At which strain along [010] under uniaxial stress does the density of Ta2NbN3 (Pmm2) reach 12.132 g/cm³, within 0.009 g/cm³? Calculations with PBEsol in Quantum ESPRESSO 7.5 answer this. Runs are possible only at the following settings: 0, +1, +2 and +3 %.

Starting at 0 % gives 12.246 g/cm³.

So far the result is too high, and because stretching a crystal usually lowers its density, the search moves to +1 %: 12.186 g/cm³.

A straight line through the last two runs reaches the target at about +1.9 %. The nearest available setting, +2 %, gives 12.127 g/cm³.

That is close enough to the target, so the search stops here.

The following table collects the runs in the sequence in which they were performed.

```
strain (%)  density (g/cm³)
0                    12.246
1                    12.186
2                    12.127
```